Here the target is a mean nearest-neighbour distance of 2.5796 Å for AlRh (CsCl type), within 0.0010 Å, and the quantity we vary is the pressure. Calculations are done with rev-vdW-DF2 in CP2K 2026.2. Keep in mind that calculations are available only at 0, 1.5, 3, 4.5 and 6 GPa, so the answer has to be one of these settings.

Starting at 0 GPa, we find 2.5950 Å. So far the result is too high. Recall that pressure usually brings the atoms closer together. Following that, we try 1.5 GPa next and obtain 2.5886 Å. The linear estimate through the last two runs is about 3.6 GPa. At 3 GPa, the nearest setting available, the result is 2.5824 Å. The last step went the right way but not far enough, so we go further, to 6 GPa. This gives 2.5706 Å. The target lies between the results at 3 GPa and 6 GPa, so we try 4.5 GPa, which lies between them. It gives 2.5764 Å. Neither 3 GPa nor 4.5 GPa gives a result within the tolerance, although the target of 2.5796 Å lies between them and they are adjacent settings. The closest result is the one for 3 GPa, namely 2.5824 Å. A straight-line estimate between the two places the target at about 3.7 GPa.